### Formation energy as a selection criterion for crystals of space group P3m1 that contain selenium

This entry seeks a crystal with a formation energy of -0.396 eV/atom, within 0.050 eV/atom, among 17 crystals of space group P3m1 that contain selenium. Each candidate is calculated in turn with MACE-MPA-0+D3(BJ), using MACE 0.3.16. The known mean atomic masses of the candidates are as follows.

<table>
<tr><th>candidate</th><th>mean atomic mass (u)</th></tr>
<tr><td>GaIn3Se2S2</td><td>80</td></tr>
<tr><td>Al2SeS</td><td>41</td></tr>
<tr><td>MgZnCdSe3</td><td>73</td></tr>
<tr><td>ZnHgSe2</td><td>106</td></tr>
<tr><td>HfSeS</td><td>97</td></tr>
<tr><td>Al8Te2Se3S3</td><td>50</td></tr>
<tr><td>Cd4HgSe5</td><td>105</td></tr>
<tr><td>In4TeSe2S</td><td>97</td></tr>
<tr><td>Mg4Te3Se</td><td>70</td></tr>
<tr><td>MgCdSeS</td><td>62</td></tr>
<tr><td>TiSn2Se3S3</td><td>69</td></tr>
<tr><td>GaIn3Te2SeS</td><td>98</td></tr>
<tr><td>Hf5SeS9</td><td>84</td></tr>
<tr><td>Ga2SeS</td><td>63</td></tr>
<tr><td>In8Se7S</td><td>94</td></tr>
<tr><td>Tl8TeSe4S3</td><td>136</td></tr>
<tr><td>In4TeSeS2</td><td>91</td></tr>
</table>

The choice is guided by earlier results for crystals of space group P3m1 that contain selenium, in which a higher mean atomic mass is mostly accompanied by a higher formation energy.

1. The first calculation, for MgCdSeS, yields -0.987 eV/atom.
2. With the result below the target, In4TeSe2S follows, having a mean atomic mass of 97 u, which is higher. Its result is -0.447 eV/atom.
3. Drawing a straight line through the two latest results gives a mean atomic mass of roughly 100 u. GaIn3Te2SeS, with 98 u, is nearest among those remaining and returns -0.387 eV/atom.

As the value meets the target of -0.396 eV/atom within the tolerance, the search ends with this crystal.